**The maximum zone-centre phonon frequency without LO shift of crystals of three elements and the closest match to a target**

The task is to find, among 11 crystals of three elements, one with a maximum zone-centre phonon frequency without LO shift of 611.8 cm⁻¹ within 20.0 cm⁻¹. Candidates are calculated one by one with PBE in GPAW.

The mean atomic mass of each candidate is already known:

| candidate | structure | mean atomic mass (u) |
|---|---|---|
| LaScO3 | P-3m1 | 46.37 |
| BaSrSi4 | P-3m1 | 56.22 |
| Cs3Br2Cl | P-6m2 | 99.00 |
| Ga2BiAs | P-4m2 | 105.84 |
| Hg2SeS | P6_3mc | 128.05 |
| Mg2AuGe | F-43m | 79.55 |
| MgZnBr4 | Cmmm | 68.22 |
| BaSnN3 | cubic perovskite | 59.61 |
| NbAlC2 | P6_3mc | 35.98 |
| TiNiSi | half-Heusler | 44.88 |
| MgSnN2 | P3m1 | 42.76 |

Earlier results for crystals of three elements show that those with a higher mean atomic mass mostly have a lower maximum zone-centre phonon frequency without LO shift. This guides the choice among the candidates. The first candidate is Ga2BiAs, with a maximum zone-centre phonon frequency without LO shift of 208.4 cm⁻¹. Since the value lies below the target, BaSrSi4 is chosen next for its lower mean atomic mass of 56.22 u. It yields 397.6 cm⁻¹. This is too low, so the next candidate has a lower mean atomic mass: NbAlC2, at 35.98 u. It gives 828.0 cm⁻¹. A linear estimate from the last two results points to a mean atomic mass of about 46.15 u. The closest remaining candidate is LaScO3, at 46.37 u, which gives 613.1 cm⁻¹. Its result meets the target of 611.8 cm⁻¹ within the tolerance, and the search among the crystals ends.